# On the pressure at which HfTaC2 (P4/mmm) attains a prescribed density

Calculations with VASP, using PBE, are employed to determine the pressure at which the density of HfTaC2 (P4/mmm) equals 13.626 g/cm³ to within 0.050 g/cm³. Calculations are, however, available only at 0, 5, 10, 15 and 20 GPa, so the answer must be drawn from these settings alone.

A first calculation at 0 GPa produces 13.483 g/cm³.

10 GPa is the setting taken next. The reasoning is straightforward: the value is at present too low, and pressure raises the density. At 10 GPa the calculation gives 13.938 g/cm³.

A straight line through the last two runs reaches the target at about 3.1 GPa. The nearest available setting is 5 GPa, which gives 13.716 g/cm³.

Although the target of 13.626 g/cm³ is bracketed by the results for 0 GPa and 5 GPa, two neighbouring settings, it is not matched within the tolerance by either. The best available is 5 GPa, at 13.716 g/cm³. A linear estimate places the target at about 3.1 GPa.

For reference, every run is gathered in the following table, arranged in the order in which it was made.

```
pressure (GPa),density (g/cm³)
0,13.483
10,13.938
5,13.716
```